Search among crystals that contain lanthanum for a prescribed band gap

The search covers 11 crystals that contain lanthanum, with the aim of finding a band gap of 2.533 eV (tolerance 0.200 eV). Candidates were calculated one after another with LAK in VASP. Values of the formation energy from earlier calculations are collected below for all candidates.

| candidate | structure | formation energy (eV/atom) |
|---|---|---|
| NaLaZr2O6 | P4/mmm | −3.5132 |
| Ca2LaSiP | P4mm | −0.4885 |
| KLaTeS | R3m | −1.9540 |
| LaRu2Si2 | I4/mmm | −0.9355 |
| LiLaHfTiO6 | F-43m | −3.4227 |
| LaLuAl2O6 | Imm2 | −3.5986 |
| La2YAlO6 | P4/mmm | −3.4420 |
| LaFeO3 | cubic perovskite | −2.7982 |
| NaLaHf2O6 | P4/mmm | −3.6340 |
| NaLaTi2O6 | P4/mmm | −3.4128 |
| KLaHf2O6 | I-42m | −3.6688 |

Earlier results for crystals that contain lanthanum show that those with a higher formation energy mostly have a smaller band gap. This trend guided the choice of candidates.

1. For LaRu2Si2, the first candidate, the calculated band gap is 0.000 eV.
2. To raise the result, a candidate with a lower formation energy was selected: LaFeO3, with −2.7982 eV/atom. It gives 0.000 eV.
3. Too low. Moving to a lower formation energy, the next candidate is KLaHf2O6 (−3.6688 eV/atom), which yields 4.700 eV.
4. Connecting the last two results by a straight line gives a formation energy of about −3.2674 eV/atom for the target. The next candidate, NaLaTi2O6 (−3.4128 eV/atom), gives 2.556 eV.

The result matches the target of 2.533 eV within the tolerance, so this is the crystal sought.